### Target mean nearest-neighbour distance of Co4NiGe (P-6m2): scan over pressure

At which pressure does the mean nearest-neighbour distance of Co4NiGe (P-6m2) come to 2.299 Å, within 0.001 Å? Runs with PBEsol in GPAW 26.7.0 were made to find out. Only the settings 0, 2.5, 5 and 7.5 GPa were available for the runs.

At 2.5 GPa, the first run gave 2.291 Å.

The result up to this point was too low, and pressure usually brings the atoms closer together. The search therefore went on with 0 GPa, which gave 2.299 Å. That met the target of 2.299 Å within the tolerance, so the search stopped.